A step-by-step screen of crystals that contain nickel for a wanted formation energy

Suppose we need a crystal with a formation energy of -0.659 eV/atom, within 0.030 eV/atom, and we have 8 crystals that contain nickel to choose from. The formation energy is calculated with PBEsol in Quantum ESPRESSO, one candidate at a time.

Earlier calculations have already provided the mean nearest-neighbour distance for every candidate, as shown in the table below.

<table>
<tr><th>candidate</th><th>mean nearest-neighbour distance (Å)</th></tr>
<tr><td>MnNiBr4 (P4/nbm)</td><td>2.4475</td></tr>
<tr><td>NiCu2Ag (P-3m1)</td><td>2.5060</td></tr>
<tr><td>MgNiO2 (R-3m)</td><td>2.0887</td></tr>
<tr><td>MnNi2Cu2 (I4/mmm)</td><td>2.4649</td></tr>
<tr><td>NiS (NiAs type)</td><td>2.3400</td></tr>
<tr><td>NiRuSi2 (Pmn2_1)</td><td>2.3308</td></tr>
<tr><td>FeNi3 (Cu3Au type)</td><td>2.4663</td></tr>
<tr><td>Ni3Pd (Cmmm)</td><td>2.5336</td></tr>
</table>

Earlier work on crystals that contain nickel shows a trend that helps here, since a larger mean nearest-neighbour distance tends to come with a higher formation energy. Following this trend, we can pick the next candidate more sensibly.

To get started, we calculate Ni3Pd and obtain 0.060 eV/atom. The result is too high. Following our rule, we turn to NiS, which has a smaller mean nearest-neighbour distance of 2.3400 Å, and obtain -0.381 eV/atom. This is too high, so we next try a crystal with a smaller mean nearest-neighbour distance: NiRuSi2, whose mean nearest-neighbour distance is 2.3308 Å. It gives -0.649 eV/atom. This crystal therefore meets the target of -0.659 eV/atom within the tolerance, and the search stops after three runs.